One candidate at a time, the maximum zone-centre phonon frequency without LO shift of 12 crystals of three elements is calculated with PET-OMat-S in UPET 0.3.1 until one comes to 245.9 cm⁻¹ within 20.0 cm⁻¹. The candidates are listed below with their mean atomic mass, which is already known.

| candidate | mean atomic mass (u) |
|---|---|
| NbRuMo2 (Heusler) | 96.5 |
| Al4CoPt3 (R3) | 94.0 |
| ZrCoSi2 (Pmn2_1) | 51.6 |
| MgSiN2 (Pna2_1) | 20.1 |
| Ga2NiO4 (I4/mmm) | 37.4 |
| Cu2AuSn3 (P-3m1) | 113.4 |
| TiFe3Co2 (Cmmm) | 55.5 |
| AlIn2N3 (I-4m2) | 49.8 |
| Hf4CN2 (I4/mmm) | 107.7 |
| TiTaMo2 (P4/mmm) | 105.2 |
| Hf2Si3N5 (I4/mmm) | 51.1 |
| CoCuW4 (R-3m) | 143.0 |

Earlier results suggest that, within crystals of three elements, the maximum zone-centre phonon frequency without LO shift is mostly lower where the mean atomic mass is higher. This informs the next choice.

The first candidate is AlIn2N3, with a maximum zone-centre phonon frequency without LO shift of 625.5 cm⁻¹. Too high, so the search moves to a higher mean atomic mass and takes Hf4CN2, with 107.7 u. The result is 641.5 cm⁻¹. The result for Hf4CN2 moved away from the target, against the rule of thumb, so the mean atomic mass is not all that counts. The search continues. As the value is above the target, CoCuW4 is chosen next for its higher mean atomic mass of 143.0 u. It yields 254.7 cm⁻¹. The result is close enough to the target, and the search among crystals stops here.